## Which of the crystals that contain sulfur has the wanted longitudinal speed of sound

Find which of 9 crystals that contain sulfur has a longitudinal speed of sound within 0.06 km/s of 5.42 km/s. Each candidate is calculated in turn, using PBEsol in the unnamed code.

The mean atomic mass, already known for each candidate, is listed below.

| candidate | structure | mean atomic mass (u) |
|---|---|---|
| LiCSN | R3m | 16 |
| GaInS3 | C2/m | 56 |
| GeS | rock salt | 52 |
| Zn3Cd3Se2S4 | P3m1 | 68 |
| Ir3Sn2S2 | R-3m | 125 |
| Mg2SeS | R-3m | 40 |
| Pb2SeS | P2/m | 131 |
| BeAg2GeS4 | I-4 | 53 |
| La2TeS2 | P-3m1 | 94 |

We are guided by earlier results for crystals that contain sulfur: where the mean atomic mass is higher, the longitudinal speed of sound is mostly lower.

1. First, GeS: 5.61 km/s.
2. Too high. We therefore take GaInS3, whose mean atomic mass is higher (56 u), and obtain 4.50 km/s.
3. The value is too low. Moving to a lower mean atomic mass, BeAg2GeS4 (53 u) gives 4.84 km/s.

Conclusion: the search, which took three runs, did not turn up a suitable crystal. By the guiding rule and the values obtained, the mean atomic mass ought to lie between 52 u and 53 u. No untried candidate is in that range. The result nearest to it came from GeS, at 5.61 km/s.